Search over strain along [111] under uniaxial stress for the volume per atom of SiSn (zinc blende)

The strain along [111] under uniaxial stress at which SiSn (zinc blende) has a volume per atom of 28.233 Å³ (tolerance 0.030 Å³) is determined from a series of PBE calculations with GPAW 26.7.0. Calculations are available only at -1, 0, +1 and +2 %.

Run 1: 0 %, result 27.869 Å³. The result is too low. The next setting, +2 %, was taken on the side indicated by the fact that stretching a crystal usually gives it more volume. It gave 28.239 Å³.

The deviation from the target 28.233 Å³ is within the tolerance, so the search stops here. Exactly 28.233 Å³ corresponds, by interpolation between the runs, to about +1.97 %.